### Selecting a crystal from crystals of four elements by its effective electron mass

An effective electron mass of 0.42 mₑ, within 0.02 mₑ, is the target. The 11 candidates are crystals of four elements, and each is calculated individually with r2SCAN in GPAW.

The band gap of each candidate is known from earlier calculations. The following table lists these values.

| candidate | structure | band gap (eV) |
|---|---|---|
| Sr2WTeO8 | I-4 | 3.8 |
| CaCu2GeSe4 | I-42m | 1.0 |
| LuYAl2O6 | P2_1/c | 3.6 |
| Al3In3As5P | Cm | 1.2 |
| Ca2ZrHfO6 | Fm-3m | 4.1 |
| BaSrTi2O6 | Amm2 | 2.4 |
| Sr2MgPb2O7 | P-42_1m | 1.8 |
| Zn4CdTe4Se | R3m | 0.8 |
| HfPbSO2 | P4/mmm | 1.8 |
| Si3Ge2SnN8 | Pm | 3.1 |
| SnBN2Cl | I-4m2 | 1.4 |

Among crystals of four elements, a larger band gap mostly goes with a larger effective electron mass, as earlier results show. The search uses this to choose the next candidate.

The first candidate, Zn4CdTe4Se, gives 0.13 mₑ. Since the result is too low, Sr2MgPb2O7 is chosen next for its larger band gap of 1.8 eV. It yields 0.42 mₑ. With this result, the target of 0.42 mₑ is met within the tolerance. The crystal sought has thus been found.